## Picking a crystal from crystals of space group I4/mmm by its phonon-limited resistivity at 300 K

The task is to find, among 9 crystals of space group I4/mmm, one whose phonon-limited resistivity at 300 K is 22 μΩ cm, within 1 μΩ cm. Candidates are calculated one after another with r2SCAN in the unnamed plane-wave code.

For each candidate, the Drude plasma energy from earlier calculations is listed here.

```
candidate	Drude plasma energy (eV)
Cu2Pd	6.722
Ag3Au	8.414
LaCo2Ge2	3.832
LaRh2Ge2	4.059
Ag3Pd	7.443
AuPt3	5.963
NiCu2	6.439
TiAl3	4.382
Cu3Ge	7.263
```

We choose candidates with one rule in mind: in earlier results for crystals of space group I4/mmm, those with a higher Drude plasma energy mostly had a lower phonon-limited resistivity at 300 K.

The first candidate is Ag3Au, with a phonon-limited resistivity at 300 K of 3 μΩ cm. The result is below the target, which points to a crystal with a lower Drude plasma energy. For LaRh2Ge2, with a Drude plasma energy of 4.059 eV, the value obtained is 22 μΩ cm. This crystal meets the target, and the search ends after two runs.